# A crystal of the required density among crystals of space group P4/mmm that contain ruthenium

Using WC in GPAW 26.7.0, we calculated the density of one candidate at a time, looking among 10 crystals of space group P4/mmm that contain ruthenium for a value of 5.15 g/cm³ within 0.30 g/cm³.

We already had the mean atomic mass for all candidates, as shown in the table.

```
candidate	mean atomic mass (u)
Al3PtRu2	79.69
Al2Ru	51.68
AgRu	104.47
Al3CuRu2	57.77
RuW	142.45
TiTaRu2	107.74
Al8CoCuRu2	45.04
TaCo2Ru	99.97
NiRu	79.88
NbCo2Ru	77.96
```

Among crystals of space group P4/mmm that contain ruthenium, earlier results showed that the density was mostly higher where the mean atomic mass was higher. The search followed this trend.

We began with NiRu and obtained 11.05 g/cm³. Since the last result was too high, a candidate with a lower mean atomic mass was taken. For Al8CoCuRu2 (45.04 u), 4.63 g/cm³ was obtained. From the last two results, a linear estimate gave a mean atomic mass of about 47.86 u. Of those not yet calculated, Al2Ru was nearest at 51.68 u. It gave 5.15 g/cm³. This crystal fell within the tolerance, so the search was complete after three runs.